For Ca3N2 (R-3c), the share of Ca replaced by Mg is to be found at which the lattice parameter a comes to 5.51 Å ± 0.04 Å. Each setting is calculated with PBEsol in the unnamed plane-wave code. The possible settings for a run are limited to 0, 50, 83.3 and 100 %, so the answer has to be found among these values.

A first calculation at 50 % returns 5.79 Å.

The value is too high so far. To learn how it responds, the next run is at 83.3 %, giving 5.54 Å.

The deviation from the target is now within the tolerance. The search therefore ends after two runs.